Finding the thickness of a hydrogen-capped film with (10-11) faces that gives C (R-3) a chosen minimum direct gap

We want to know at which thickness of a hydrogen-capped film with (10-11) faces the minimum direct gap of C (R-3) comes to 4.13 eV, allowing a deviation of 0.01 eV. Calculations with PBEsol in VASP give the answer. You may choose only among 4, 7.1, 10.3 and 13.4 Å, since no other settings can be run.

At 10.3 Å, the first run gives a value of 4.18 eV. That is too high. To find out which way to move, a second run at 4 Å is needed. It gives 4.31 eV.

The last step went the wrong way. So the next run is on the other side, at 13.4 Å, and gives 4.13 eV. With this result close enough to 4.13 eV, the search ends after three runs.